Band gap across crystals that contain tin: looking for a match

Using LDA in SIESTA 5.4.2, I compute the band gap of one candidate after another among 15 crystals that contain tin until one is at 1.706 eV to within 0.200 eV. Geometries: relaxed earlier with r2SCAN, then kept fixed for these calculations.

The mean atomic mass is already known for every candidate and is listed below.

```
candidate,mean atomic mass (u)
Mg2GeSnO4 (Cm),38.0
BaCaSn4Pb2O12 (P4/mmm),62.9
Ba3Hf2SnO9 (P-3m1),68.8
HfSnH4 (R-3m),50.2
ZrHfSn2O8 (P2),52.9
Mg2Ag4GeSnSe8 (C2),81.4
TiCd2SnO6 (R3),48.7
Cu2AuSn3 (P6_3/mmc),113.4
NaSn2As2 (R-3m),82.1
Ge4SnTe4Se (R3m),99.9
SiGeSn2O8 (Pmmn),38.8
Sr2ZrSnO6 (I4/m),48.1
Zr3SnPb2O9 (P4/mmm),63.4
Ge5Sn (I-4m2),80.3
Ag2AuSn3 (P6_3/mmc),128.1
```

Previous results for crystals that contain tin link a higher mean atomic mass with a smaller band gap in most cases, and I choose the next candidate with that in mind.

Starting with HfSnH4, I get a band gap of 0.000 eV. The result is below the target, so I picked Mg2GeSnO4, with a lower mean atomic mass of 38.0 u. Result: 1.742 eV. This is within tolerance, so the search ends here after two runs.